Target formation energy within crystals of three elements

Calculations with PBE+U in VASP, one candidate at a time, look for a formation energy of -3.031 eV/atom within 0.100 eV/atom among 14 crystals of three elements.

From previous calculations, the candidates have the following volumes per atom:

| candidate | volume per atom (Å³) |
|---|---|
| Eu2Zn3Ge (Pmc2_1) | 23.02 |
| Fe2MoO4 (Imma) | 11.92 |
| Gd2Mn2Al (Cmce) | 21.39 |
| Eu2CdP2 (Cmc2_1) | 26.50 |
| EuIn6Ni3 (Pmmn) | 20.64 |
| Cr2PbO4 (Ama2) | 16.72 |
| Gd2Rh9B6 (P6/mmm) | 13.76 |
| VAgF4 (C2/c) | 15.47 |
| EuTb2Ni2 (C2/m) | 24.32 |
| Ho2MnO4 (Cmce) | 13.68 |
| Eu3Al4Pt4 (Cmcm) | 22.25 |
| TbMnO3 (Pnma) | 11.80 |
| Y4Mn9O17 (P1) | 12.62 |
| K5VO4 (Pmmn) | 20.95 |

Earlier results for crystals of three elements show that a larger volume per atom mostly goes with a higher formation energy. This guides the choice of candidates.

1. For Gd2Rh9B6, the first candidate, formation energy is -0.632 eV/atom.
2. The value is above the target, so the next candidate has a smaller volume per atom. This is Fe2MoO4 (11.92 Å³), which gives -1.714 eV/atom.
3. Above the target, so a smaller volume per atom is tried next. TbMnO3, at 11.80 Å³, gives -3.037 eV/atom.

Match found after three runs: this crystal meets -3.031 eV/atom within tolerance.